Screening crystals of space group I-42d by their band gap

We search among 13 crystals of space group I-42d for one whose band gap equals 0.4 eV to within 0.1 eV. Each candidate is calculated in turn, using SCAN in VASP 6.6.1. It should be kept in mind that the geometries come from a prior relaxation with r2SCAN. The following table gives the known mean atomic mass of each candidate.

```
candidate  mean atomic mass (u)
CdGeAs2                    83.7
CdSnAs2                    95.2
InAgS2                     71.7
InCuSe2                    84.1
CuAsN2                     41.6
CuInS2                     60.6
ZnGeAs2                    72.0
NaInS2                     50.5
TlCuSe2                   106.5
LiInSe2                    69.9
AlAgS2                     49.7
ZnGeP2                     50.0
LiInS2                     46.5
```

In earlier results for crystals of space group I-42d, a higher mean atomic mass has mostly been accompanied by a smaller band gap. We use this trend to decide which of the candidates to examine. The first candidate is LiInS2, and its band gap comes out as 2.7 eV. Because the last value is too high, the next candidate should have a higher mean atomic mass. InCuSe2, at 84.1 u, is chosen and yields 0.0 eV. A linear estimate from the last two results places the target at a mean atomic mass of roughly 78.5 u. Among those left, CdGeAs2, with 83.7 u, is nearest, and its result is 0.0 eV. The result falls short of the target. We therefore choose ZnGeAs2, with its lower mean atomic mass of 72.0 u, and the calculation gives 0.4 eV. This is within the tolerance around the target of 0.4 eV, so the crystal sought has been found.